Using PET-MAD-S 1.6 in UPET 0.3.1, I looked for the biaxial strain in the (001) plane at which the strain normal to the plane of TaNb4N5 (Cm) equals -1.5 % to within 0.2 %. The settings available to me were limited to -3, -1.5, +1.5 and +3 %.

The first calculation, at +1.5 %, comes out at -0.7 %. So far the value was too high. It is well established that a crystal that is stretched in a plane usually gets thinner across it, so the next setting to try was +3 %, and it gave -1.5 %. This is within the tolerance, so the search is over.